Which of 8 crystals of two elements has a Debye temperature of 229.02 K, within 10.00 K? Candidates were calculated one at a time with MACE-MPA-0 in MACE 0.3.16. The table below lists the mean nearest-neighbour distance of each candidate, taken from earlier calculations.

```
candidate           mean nearest-neighbour distance (Å)
SiGe11 (P3m1)                                    2.4576
AlN (wurtzite)                                   1.9046
MnW3 (Pm-3n)                                     2.5295
CoRh (P4/nmm)                                    2.5391
SiO2 (I-42d)                                     1.6251
FeNi (P4/mmm)                                    2.5086
GaSb (zinc blende)                               2.6860
Si13Ge (Cm)                                      2.3687
```

The choice was guided by earlier results for crystals of two elements, in which a larger mean nearest-neighbour distance mostly went with a lower Debye temperature. First, FeNi was calculated: 476.21 K. The value was above the target. A larger mean nearest-neighbour distance was needed, and GaSb, at 2.6860 Å, gave 233.13 K. That result was within the tolerance, and the search among the crystals ended with this one.